At which biaxial strain in the (110) plane does the volume per atom of PrAl2Au2 (P4/nmm) come to 19.83 Å³? The tolerance is 0.02 Å³. To answer this, I ran PBEsol calculations in VASP 6.6.1. The set of possible settings is -1.5, -0.75, 0, +0.75 and +1.5 %, and no others can be run.

The search begins at +0.75 %. Here the result is 19.91 Å³. So far the result is too high. Since stretching a crystal usually gives it more volume, the next setting should be -0.75 %. The run with -0.75 % gives 19.67 Å³. A linear estimate from the last two runs puts the target near +0.25 %. The closest setting I can use is 0 %. The result there is 19.82 Å³. The result matches 19.83 Å³ within the tolerance. So the search stops after three runs.